For SrCaO2 (P-6m2) I look for the strain along [1-100] under uniaxial stress at which the mean nearest-neighbour distance comes to 2.461 Å, within 0.001 Å, using rigid-ion Morse calculations in LAMMPS. Keep in mind that the only settings I am able to compute are -1, 0, +1 and +2 %.

To start, I take 0 % and get 2.468 Å. I have a value that is too high. Because stretching a crystal usually moves its atoms apart, the next setting to try is -1 %, and it yields 2.461 Å. That meets the target 2.461 Å within the tolerance, and I stop.